A crystal with a minimum direct gap of 1.50 eV, to within 0.03 eV, is to be found among 9 sheets that contain bismuth. Each candidate is calculated in turn with revPBE+D3(BJ) in CP2K. Listed below, for each candidate, is the mean nearest-neighbour distance as obtained in earlier calculations.

```
candidate,form,mean nearest-neighbour distance (Å)
AgBiP2Te6,single layer,2.5483
Bi4Te3Se3,single layer,2.9540
Bi2S3,single layer,2.7815
Bi4Te3S3,single layer,2.8709
BiSbTe2Se,2 layers,3.0064
BiIO,2 layers,2.6993
Bi2Te3,single layer,3.0891
Bi2Se3,single layer,2.8975
AgBiP2Se6,single layer,2.3401
```

A trend known from earlier results for sheets that contain bismuth was used: a larger mean nearest-neighbour distance mostly goes with a smaller minimum direct gap.

For the first candidate, Bi2Se3, a value of 1.37 eV is found.

The last value lies below the target. Moving to a smaller mean nearest-neighbour distance, Bi4Te3S3 (2.8709 Å) is calculated, and 1.44 eV is obtained.

Since the value is too low, a candidate with a smaller mean nearest-neighbour distance is chosen. BiIO (2.6993 Å) gives 1.97 eV.

The straight line through the two latest results indicates a mean nearest-neighbour distance of about 2.8515 Å. Among those left, Bi2S3, at 2.7815 Å, is nearest. It yields 1.51 eV.

The target of 1.50 eV is matched within the tolerance by this crystal, and the search was closed after four runs.